The aim is to find the share of Pt replaced by Ni that brings the transverse speed of sound of TiPtGe (half-Heusler) to 2.827 km/s within 0.060 km/s, using r2SCAN calculations performed in the unnamed code. The available runs are restricted to the settings 0, 25, 50, 75 and 100 %.

Starting at 100 %, the calculation returns 3.747 km/s.

Because the initial run was made at the extreme setting and its value was too high, the search could continue in one direction only. At 75 % the value is 3.338 km/s.

Drawing a straight line through the two most recent results gives about 44 % for the target. The run at 50 %, the nearest available setting, gives 3.048 km/s.

A straight line through the last two runs reaches the target at about 31 %. The nearest available setting is 25 %, which gives 2.809 km/s.

This lies within the tolerance, and the search is complete after four runs.

All calculations are collected in the following table, in order of execution.

```
share replaced (%)  transverse speed of sound (km/s)
100                                            3.747
75                                             3.338
50                                             3.048
25                                             2.809
```